Which of 12 films with (010) faces that contain oxygen has a surface energy of 0.76 J/m², within 0.05 J/m²? The surface energy is calculated with PET-MAD-S 1.6 in UPET 0.3.1, one candidate at a time.

Known mean nearest-neighbour distances of the candidates, from earlier calculations:

```
candidate        crystal structure    film  mean nearest-neighbour distance (Å)
HfO2(010)                   P2_1/c  10.3 Å                                 2.03
IrMoO5(010)                   Amm2   7.9 Å                                 1.86
MgV2O6(010)                   C2/m   5.2 Å                                 1.72
Cd5HgO6(010)                  C2/m  15.0 Å                                 2.30
Na3In2CoO6(010)               C2/m   9.4 Å                                 2.08
MgZn3O4(010)                    Cm   6.5 Å                                 1.90
SnSiO4(010)                 P2_1/c   9.1 Å                                 1.78
SnO2(010)                     Pbcn   8.7 Å                                 2.00
TiWO4(010)                    Cmmm   6.9 Å                                 1.93
CaV2O6(010)                   C2/m   5.5 Å                                 1.75
AlWO4(010)                  P2_1/c   6.8 Å                                 1.84
ScIn2Cu3O6(010)               C2/m  14.8 Å                                 1.90
```

Earlier results for films with (010) faces that contain oxygen show that those with a larger mean nearest-neighbour distance mostly have a higher surface energy. This guides the choice.

First: SnO2(010), giving 1.60 J/m².

Too high, hence CaV2O6(010), with mean nearest-neighbour distance 1.75 Å, which is smaller. It gives 0.41 J/m².

A straight line through the last two results puts the target at a mean nearest-neighbour distance of about 1.82 Å. Nearest among those left is AlWO4(010) (1.84 Å), which gives 1.23 J/m².

By a straight line through the last two results, the target lies at a mean nearest-neighbour distance of about 1.79 Å, so SnSiO4(010) (1.78 Å) is next: 1.18 J/m².

The search closes without a find. Between 1.75 Å and 1.78 Å, where the results and the guiding rule put the mean nearest-neighbour distance of the wanted crystal, there is no untried candidate. Of all results, the one for CaV2O6(010) came closest, at 0.41 J/m².